# Searching crystals that contain gallium for a given band gap

Find which of 12 crystals that contain gallium has a band gap within 0.050 eV of 0.515 eV. Each candidate is calculated in turn, using r2SCAN+D3(BJ) in GPAW.

For every candidate the mean atomic mass is known in advance:

```
candidate            mean atomic mass (u)
Ga3AlN4 (P-43m)                      36.5
GaTe (Cm)                            98.7
Al5Ga3Te3Se3S2 (Pm)                  64.2
Ga6Te4SeS (Cm)                       86.6
Ga3InSe4 (Cm)                        80.0
GaCuBr4 (P2/m)                       75.5
GaIn3Te4 (Pm)                       115.6
Ga2TlP3 (I-4m2)                      72.8
Ga2SeS (C2/m)                        62.6
GaIn3Te2SeS (Cm)                     97.6
Al2Ga4Se3S3 (Cm)                     55.5
TaGaSe2S2 (Pm)                       78.8
```

For crystals that contain gallium, earlier results show the band gap is mostly smaller where the mean atomic mass is higher. That points the way. First, TaGaSe2S2: 0.418 eV. Too low. We therefore take GaCuBr4, whose mean atomic mass is lower (75.5 u), and obtain 0.483 eV. The result agrees with the target of 0.515 eV within the tolerance, so this is the crystal sought.